The search covers 11 crystals of three elements, and ends when a candidate with a maximum zone-centre phonon frequency without LO shift of 388 cm⁻¹, within 10 cm⁻¹, is found. Each PET-OMat-S calculation is done in UPET 0.3.1.

The volume per atom of each candidate, known from earlier calculations, is listed below.

```
candidate	volume per atom (Å³)
GdInN2 (R-3m)	14.3
Pb6SeS5 (P-3m1)	27.5
ZnHF (half-Heusler)	10.3
ZrNb3Si4 (Pmm2)	16.7
Zn5HgS6 (Pm)	21.2
ZnCdSb4 (F222)	30.7
Mn2Pd5Pt (P4/mmm)	15.1
NbCoSi2 (Pmmm)	13.4
NiPdGe2 (Pmm2)	14.7
Al3As2P (I-4m2)	22.6
MnAu2Sn (Heusler)	18.9
```

Candidates are picked using a trend seen in earlier results for crystals of three elements, where a larger volume per atom mostly goes with a lower maximum zone-centre phonon frequency without LO shift.

The first calculation, for Mn2Pd5Pt, gives a maximum zone-centre phonon frequency without LO shift of 208 cm⁻¹. Too low, so ZnHF is chosen next for its smaller volume per atom of 10.3 Å³. Its result is 643 cm⁻¹. Drawing a straight line through the two latest results gives a volume per atom of about 13.1 Å³. NbCoSi2, with 13.4 Å³, is the nearest of those remaining and gives 390 cm⁻¹. With this result the crystal sought has been found, and the search ends.